The goal here is to find, among 8 crystals of space group Cmcm, a crystal with a lattice parameter a of 3.709 Å, within 0.030 Å. Each candidate is calculated separately with SOGGA in VASP. Before the search begins, the mean atomic mass is known for every candidate. The table lists these values.

| candidate | mean atomic mass (u) |
|---|---|
| ZrPb2 | 168.54 |
| TiSi | 37.98 |
| ZrGe2 | 78.83 |
| HfSi | 103.29 |
| ZrGa2 | 76.89 |
| ZrSn2 | 109.55 |
| NbSi | 60.50 |
| ZrSi | 59.65 |

The choice of candidate is guided by earlier results for crystals of space group Cmcm, in which a higher mean atomic mass mostly came with a larger lattice parameter a. The search starts with TiSi, which gives 3.458 Å. The value lies below the target. We therefore choose a crystal with a higher mean atomic mass, namely ZrGa2 (76.89 u), which gives 4.007 Å. From a linear estimate, a mean atomic mass of about 55.77 u should hit the target. Of the remaining crystals, ZrSi is closest at 59.65 u, and its result is 3.718 Å. With a result this close to 3.709 Å, this crystal is the answer, found after three runs.